There are 10 crystals that contain arsenic. We need one with a minimum direct gap of 1.249 eV within 0.040 eV. Each candidate is run separately with LDA in FLEUR. Structures were not relaxed in these runs. They had been relaxed earlier with r2SCAN. Candidates and their known mean atomic mass:

```
candidate     structure  mean atomic mass (u)
CsAsI4             Cmmm                   119
GaAlAs2           P-4m2                    62
AlAs        zinc blende                    51
Mg3As2            Pn-3m                    45
Ga4As3P            Amm2                    67
Ga3As2P           I-4m2                    65
MgSnAs2           I-42d                    73
Ga2AsP            P-4m2                    61
ZnAlAsSe            R3m                    62
LiMgAs     half-Heusler                    35
```

The choice follows a trend seen in earlier results. For crystals that contain arsenic, those with a higher mean atomic mass mostly have a smaller minimum direct gap.

Start: AlAs, with a minimum direct gap of 1.782 eV. Too high, so we look for a higher mean atomic mass. MgSnAs2 has 73 u. It gives 0.357 eV. Linear estimate from the last two results: mean atomic mass near 59 u. Closest remaining candidate: Ga2AsP, at 61 u. Result: 0.872 eV. Search closed. Based on the results so far and the search rule, the target crystal should have a mean atomic mass between 51 u and 61 u. No untried candidate falls in that range. The closest result was that of Ga2AsP, at 0.872 eV.